Selecting a crystal by its ionisation energy from among sheets that contain oxygen

We search 10 sheets that contain oxygen for one whose ionisation energy equals 7.12 eV within 0.20 eV. Each candidate requires a calculation with PBE0@PBE, carried out in GPAW 26.7.0. Structural relaxation was carried out beforehand, with rev-vdW-DF2. For each candidate, the band gap has already been calculated. These values are collected in the following table.

| candidate | form | band gap (eV) |
|---|---|---|
| GeSnO2 | single layer | 3.22 |
| PbSeO3 | 2 layers | 5.15 |
| MoO3 | 2 layers | 3.97 |
| WO2 | 3 layers | 2.53 |
| PbHClO | 2 layers | 4.56 |
| PbO | 5 layers | 2.95 |
| SnPbO2 | 4 layers | 2.06 |
| LiSbO2 | 3 layers | 3.07 |
| MgPbO2 | 2 layers | 3.28 |
| CdMoTeO6 | 2 layers | 5.21 |

For sheets that contain oxygen, earlier results indicate that a larger band gap mostly goes with a higher ionisation energy, and the choice of candidates is guided by this. The first candidate is GeSnO2, and its ionisation energy comes out as 6.58 eV. This is too low, so a crystal with a larger band gap is chosen next: MgPbO2, with a band gap of 3.28 eV. It gives 5.20 eV. The result for MgPbO2 moved away from the target, against the rule of thumb, so the band gap is not all that counts. The search continues. Since the value lies below the target, PbHClO follows, with its larger band gap of 4.56 eV. It yields 6.98 eV. This crystal is therefore the one that was sought, and the search ends here.